## Searching crystals of space group P31m for a target density of states near the Fermi level

The density of states near the Fermi level of 10 crystals of space group P31m is calculated one by one with PBEsol in GPAW until one comes within 0.010 states/eV per atom of 0.655 states/eV per atom.

The table below gives the known mean atomic mass of each candidate.

| candidate | mean atomic mass (u) |
|---|---|
| PtBi2 | 204.35 |
| Pt3TeSe5 | 123.08 |
| HfMoC | 95.48 |
| Pd3TeSe5 | 93.52 |
| ZrMoC | 66.39 |
| NiBi2 | 158.88 |
| Pt6Si2Ge | 144.36 |
| PdBi2 | 174.79 |
| AlMoC | 44.98 |
| TiMoC | 51.94 |

Since earlier results for crystals of space group P31m show that those with a higher mean atomic mass mostly have a lower density of states near the Fermi level, the mean atomic mass of each candidate offered a guide to where its density of states near the Fermi level would lie.

The search starts with NiBi2, which gives a density of states near the Fermi level of 0.434 states/eV per atom. This is below the target, and Pd3TeSe5 is chosen next for its lower mean atomic mass of 93.52 u. It yields 0.401 states/eV per atom. Against the rule of thumb, Pd3TeSe5 took the result further from the target. The mean atomic mass is therefore not all that matters, and the search proceeds. With the value too low, a candidate with a lower mean atomic mass follows. AlMoC, whose mean atomic mass is 44.98 u, gives 0.651 states/eV per atom. This crystal is the one that was looked for, and the search ends after three runs.